The task is to find the biaxial strain in the (0001) plane at which AlGaSbAs (P3m1) has a density of 4.690 g/cm³, to within 0.010 g/cm³. The density is calculated with PET-OMAD-S in UPET 0.3.1. We are restricted to runs at -2, -1, 0, +1 and +2 %.

At +2 %, the first calculation gives 4.614 g/cm³. The value so far is too low. Since stretching a crystal usually lowers its density, the next setting to try is 0 %, which gives 4.756 g/cm³. The linear estimate from the last two runs is about +0.9 %. The closest setting we can use is +1 %, and there the result is 4.684 g/cm³. Since this value lies within the tolerance, no further run is needed.

Here are all the runs in the sequence in which they were done.

| strain (%) | density (g/cm³) |
|---|---|
| 2 | 4.614 |
| 0 | 4.756 |
| 1 | 4.684 |